At which share of O replaced by N does the lattice parameter a of Hf2TiVO8 (Cm) come to 12.52 Å, within 0.01 Å? We answer this with calculations using PBEsol in VASP. The settings available for the runs were 0, 4.17, 6.25 and 12.5 %, and no others.

Starting with 6.25 %, we get 12.63 Å. This is too high, but a single point does not show the direction, so we make a second run at 12.5 %. The result is 12.66 Å. The last change took us further from the target, so 4.17 %, on the other side, comes next. It gives 12.58 Å. Still short of the target after a step in the right direction, we move on to 0 % and get 12.52 Å. That is close enough to the target of 12.52 Å, and the search stops after four runs.

The table below lists all the runs described above, in the order in which they were made.

| share replaced (%) | a (Å) |
|---|---|
| 6.25 | 12.63 |
| 12.5 | 12.66 |
| 4.17 | 12.58 |
| 0 | 12.52 |